Among 11 crystals of space group Pmma that contain oxygen, one with a formation energy of -2.037 eV/atom is sought. The tolerance is 0.020 eV/atom. Calculations run one by one with VASP and PBE+U.

The mean atomic mass of each candidate is already known. The table lists it.

\begin{tabular}{lr}
\hline
candidate & mean atomic mass (u) \\
\hline
MnPdO3 & 41.87 \\
V2AgO4 & 39.11 \\
SrLuNi2O5 & 51.11 \\
BaHoFe2O5 & 54.88 \\
SrLuFe2O5 & 50.47 \\
BaDyFe2O5 & 54.61 \\
BaLaFe2O5 & 51.99 \\
RbTa2CoO7 & 56.21 \\
BaNdFe2O5 & 52.58 \\
SrSmNi2O5 & 48.37 \\
SrScFe2O5 & 36.03 \\
\hline
\end{tabular}

This search draws on earlier results for crystals of space group Pmma that contain oxygen. In those, the formation energy was mostly lower when the mean atomic mass was higher. The next candidate is chosen accordingly.

The calculation for SrSmNi2O5 comes first. Its formation energy is -2.288 eV/atom. The value is too low. The search moves to a lower mean atomic mass. For V2AgO4, with 39.11 u, the result is -2.026 eV/atom. With this result the search is complete after two runs. This crystal is the answer.